## Which share of Au replaced by Pd gives NaAuPb (Fmmm) the wanted lattice parameter a

At which share of Au replaced by Pd does the lattice parameter a of NaAuPb (Fmmm) reach 5.6647 Å, within 0.0030 Å? We answer this with PBEsol calculations in the unnamed code. Only the settings 0, 25, 50, 75 and 100 % are available for runs.

At 75 %, the first calculation yields 5.6370 Å. Too low, but a single point does not tell the direction. The second run, at 25 %, gives 5.6068 Å. The last step went the wrong way. The next run, on the other side at 100 %, gives 5.6660 Å. This meets the target of 5.6647 Å within the tolerance, and the search stops. An interpolation between the runs places exactly 5.6647 Å at about 98.9 %.